## The lattice parameter b of NiPt3Si3Ge (Pm) as a function of pressure

Calculations with PBE in VASP 6.6.1 are used to answer one question: at which pressure does NiPt3Si3Ge (Pm) reach a lattice parameter b of 3.578 Å, within 0.005 Å? Runs can only be made at 0, 4, 8, 12 and 16 GPa.

The first run, at 8 GPa, gives 3.521 Å.
Here the result is too low. Since pressure usually shortens the lattice parameters, we can tell where to look rather than guess. The next run uses 4 GPa, and it yields 3.547 Å.
A linear estimate from the last two runs puts the target at about -0.8 GPa. The closest setting we can use is 0 GPa, and it gives 3.576 Å.
We are now within the tolerance, and the search is complete.